We ask what share of Ge replaced by Ti brings the density of GeO2 (Pbcn) to 6.202 g/cm³, allowing a deviation of 0.100 g/cm³. The answer is sought through calculations with PBEsol in VASP. Only the settings 0, 25, 50, 75 and 100 % are open to calculation, which means that the value in question has to be located within this fixed set.

The search opens with a run at 50 %, which gives 5.257 g/cm³. Being too low, this calls for a change of setting, but its direction cannot be told from one run. A second run at 100 % gives 4.348 g/cm³.

The last step went the wrong way, so the next run is made on the other side, at 25 %. It gives 5.745 g/cm³. A linear estimate from the last two results places the target at about 0 %, so the next run is made at 0 %, the closest setting available, and gives 6.271 g/cm³. This meets the target 6.202 g/cm³ within the tolerance, which concludes the search after four runs.

The table below summarises the full sequence of runs just described, from the first to the last.

\begin{tabular}{lr}
\hline
share replaced (\%) & density (g/cm³) \\
\hline
50 & 5.257 \\
100 & 4.348 \\
25 & 5.745 \\
0 & 6.271 \\
\hline
\end{tabular}